At which pressure does the density of TiAlBi2O6 (Fm-3m) come to 8.669 g/cm³, within 0.020 g/cm³? Calculations with r2SCAN in VASP 6.6.1 give the answer. Calculations are available only at the following settings: 0, 3, 6 and 9 GPa.

Starting at 0 GPa, we obtain 8.531 g/cm³. The value so far is too low. Since pressure raises the density, the next run moves to 6 GPa, which gives 8.775 g/cm³. Drawing a straight line through the last two results, we expect the target at about 3.4 GPa. The run at 3 GPa, the nearest setting we can use, gives 8.656 g/cm³. This is within the tolerance, so the search stops here.